**Search among crystals of space group R-3m that contain germanium for a given longitudinal speed of sound**

This search looks for a longitudinal speed of sound of 3.719 km/s, within 0.200 km/s, among 10 crystals of space group R-3m that contain germanium. Each candidate is calculated in turn, using SevenNet-0 in SevenNet. Earlier calculations provide the mean nearest-neighbour distance for all candidates, as listed here.

```
candidate	mean nearest-neighbour distance (Å)
Cs4TiGeCl12	2.662
Zr3GeO8	2.133
Nb2GeC	2.352
In2Pd3Ge	2.648
Ge3Sn3N8	2.060
MgGeN2	2.111
Pd3GePb2	2.743
MgGeO2	2.184
Ge2SeS	2.769
InFe2Co4Ge	2.433
```

In earlier results for crystals of space group R-3m that contain germanium, the mean nearest-neighbour distance and the longitudinal speed of sound mostly move in opposite directions. A larger mean nearest-neighbour distance points to a lower longitudinal speed of sound. This guides the search. Candidate 1 is MgGeO2, with a result of 6.309 km/s. This is too high. So a crystal with a larger mean nearest-neighbour distance is next: Cs4TiGeCl12, with 2.662 Å. It gives 2.052 km/s. By a straight line through the last two points, the target lies at a mean nearest-neighbour distance near 2.475 Å. We pick InFe2Co4Ge, with 2.433 Å. It gives 5.468 km/s. Too high. We pick a candidate with a larger mean nearest-neighbour distance, In2Pd3Ge (2.648 Å). The result is 3.832 km/s. The search is complete. This is the crystal it was looking for.